For Cd6Te5Se (Cm), we search for the share of Cd replaced by Mg that gives a volume per atom of 32.064 Å³, within 0.050 Å³, using PBEsol as implemented in VASP 6.6.1. We compute this quantity only at 0, 33.3, 50, 83.3 and 100 %.

At 50 %, the calculation yields 32.636 Å³.

A second run at 100 % gives 32.087 Å³. It is needed because the first value is too high and one run does not show which way to move.

The result meets the tolerance, and no further runs are needed.